The question is which of 12 films with (001) faces that contain oxygen has an electron affinity of 5.3 eV, within 0.2 eV. It is answered by calculating the electron affinity of the candidates one by one, with PBEsol in the unnamed code.

From earlier calculations, the band gap is already available for every candidate. These values are shown below.

| candidate | crystal structure | film | band gap (eV) |
|---|---|---|---|
| Ti3O5(001) | Cmcm | 5.0 Å | 0.78 |
| Hf2SeO3(001) | – | 10 Å, Se at the surface | 2.24 |
| Al2Ga2GeO8(001) | C2/m | 7.6 Å | 1.33 |
| KAgSiO3(001) | C2/c | 10.0 Å | 2.15 |
| Na2Be2O3(001) | P2_1/c | 12.3 Å | 3.11 |
| Zn2CuAs2O8(001) | P-1 | 12.6 Å | 0.74 |
| Li2O(001) | Pnma | 14.6 Å | 2.76 |
| CuWO4(001) | P2/c | 5.0 Å | 0.23 |
| YGaO3(001) | C2/m | 18.1 Å | 1.67 |
| LaBiO4(001) | C2/c | 10.3 Å | 0.64 |
| Zn2Sn2SO5(001) | – | 12 Å, S at the surface | 0.26 |
| HfO2(001) | rutile | 8.0 Å | 3.23 |

For films with (001) faces that contain oxygen, the band gap and the electron affinity have mostly moved in opposite directions in earlier results: a larger band gap went with a smaller electron affinity. The next candidate is chosen on this basis.

1. First, Li2O(001) is calculated, and a value of 1.1 eV is found.
2. A smaller band gap should bring the value up, so LaBiO4(001) is chosen, with 0.64 eV. Its result is 5.2 eV.

A value of 5.2 eV is found for LaBiO4(001), which is close enough to 5.3 eV. The search ends here, after two runs.